Matching a target Young's modulus within crystals of space group Pm that contain tin

The question is which of 13 crystals of space group Pm that contain tin has a Young's modulus of 52.5 GPa, within 6.0 GPa. The Young's modulus is calculated with PET-MAD-S 1.6 in UPET, one candidate at a time. The table below lists the mean nearest-neighbour distance for each candidate, taken from earlier calculations.

```
candidate    mean nearest-neighbour distance (Å)
SiGeSnN4                                    1.82
Hf2Ge3SnN8                                  1.90
Cu2Ag3AuSn2                                 2.78
ZrSn2N4                                     2.04
Si7SnC8                                     1.90
Cu6MoSnS8                                   2.28
Cu2Ag3PdSn2                                 2.75
Ge2SnN4                                     1.88
Ge5SnTe6                                    2.84
CuAg5Sn2                                    2.87
Si3GeSn2N8                                  1.80
Si5Sn7                                      2.55
Si10GeSn                                    2.37
```

The choice is guided by earlier results for crystals of space group Pm that contain tin, in which the Young's modulus mostly falls as the mean nearest-neighbour distance rises.

Starting with Si5Sn7, the calculation gives 74.0 GPa.

The value is too high, which points to a larger mean nearest-neighbour distance. The next choice, Cu2Ag3AuSn2 at 2.78 Å, yields 55.1 GPa.

The result lies within the allowed deviation from the target, and this crystal ends the search.